At which biaxial strain in the (111) plane does the volume per atom of PbSe (rock salt) reach 29.61 Å³, within 0.06 Å³? I answered this with PBE calculations in GPAW. I have -2, -1, 0, +1 and +2 % to choose from when setting up runs, and nothing in between.

I began with 0 % and got 29.91 Å³. The result so far is too high. Since stretching a crystal usually gives it more volume, I moved to -1 %, which gives 29.61 Å³. This meets the target of 29.61 Å³ within the tolerance, and I stopped after two runs.